Among 8 sheets that contain tin, which one reaches an electron affinity of 4.20 eV, to within 0.03 eV? Candidates are calculated one by one with r2SCAN in VASP 6.6.1. The structures used here come from earlier relaxations with r2SCAN+rVV10.

For each candidate, the table below lists the band gap from earlier calculations.

| candidate | form | band gap (eV) |
|---|---|---|
| SnSe | 3 layers | 1.1 |
| GeSnBi4Te8 | 2 layers | 0.8 |
| GeSnS3 | single layer | 2.2 |
| SnBiSbTe4 | 2 layers | 0.6 |
| SnO | 3 layers | 0.6 |
| GeSnSb4Te8 | single layer | 0.6 |
| SnTe | single layer | 0.9 |
| SnSb2Te4 | 2 layers | 0.6 |

The choice is guided by earlier results for sheets that contain tin. In these, crystals with a larger band gap mostly have a smaller electron affinity.

The first candidate is SnSe, and its electron affinity comes out as 3.55 eV. Below target. The next choice is SnBiSbTe4, with a smaller band gap of 0.6 eV, giving 4.26 eV. That is too high, so the next candidate should have a larger band gap: GeSnBi4Te8, with 0.8 eV. It gives 4.23 eV. That matches the target of 4.20 eV, and the search stops after three runs.